At which strain along [11-20] under uniaxial stress does the transverse strain of Zr2Al3C4 (P6_3/mmc) reach 0.36 %, within 0.04 %? Calculations with PBE in Quantum ESPRESSO 7.5 are used to find out. Only the settings -2, -1, +1 and +2 % can be computed.

At +1 %, the starting point, the result is -0.22 %. It is established that a crystal that is stretched in one direction usually shrinks across it. With the value so far too low, the search continues at -1 %. The result is 0.22 %. A linear estimate from the last two results puts the target near -1.6 %. The closest setting available, -2 %, gives 0.44 %. The results for -2 % and -1 %, two neighbouring settings, enclose the target of 0.36 %, yet neither is within the tolerance. No setting is found. The best available is -2 %, with 0.44 %. Linear interpolation between the two suggests about -1.6 %.